# On finding a specified effective hole mass among crystals of space group Cm

The target is an effective hole mass of 0.174 mₑ, with a tolerance of 0.040 mₑ, and the candidates are 10 crystals of space group Cm. Their effective hole mass is calculated individually with PW91 in SIESTA 5.4.2. The geometries on which these values rest were obtained by relaxation with PBE.

Values of the band gap are available for every candidate from prior calculations. They are given in the table.

```
candidate     band gap (eV)
AlGa3O6                2.36
Al6Sb3AsP2             0.44
ScAl2GaIn2N6           1.52
Zn2Cd2HgS5             1.04
Ge2SnTe2Se             0.32
ScGa3In2N6             1.05
AlGa4As5               0.46
ScAlGa2In2N6           1.27
MgZnO2                 1.98
AlGa2As3               0.56
```

Among crystals of space group Cm, a larger band gap has mostly gone with a larger effective hole mass in earlier results, and the choice is made accordingly. The search begins with AlGa4As5. Its effective hole mass is 0.074 mₑ. Being below the target, the result points to a crystal with a larger band gap. For AlGa2As3, with 0.56 eV, the calculation gives 0.095 mₑ. The value lies below the target. Choosing a larger band gap, the next candidate is Zn2Cd2HgS5 at 1.04 eV, giving 0.289 mₑ. For the target of 0.174 mₑ, the required band gap lies between 0.56 eV and 1.04 eV, as follows from the results collected and the rule applied in the search. No untried candidate has a band gap within these bounds, so the search closes with no match. The closest result was that of AlGa2As3, 0.095 mₑ.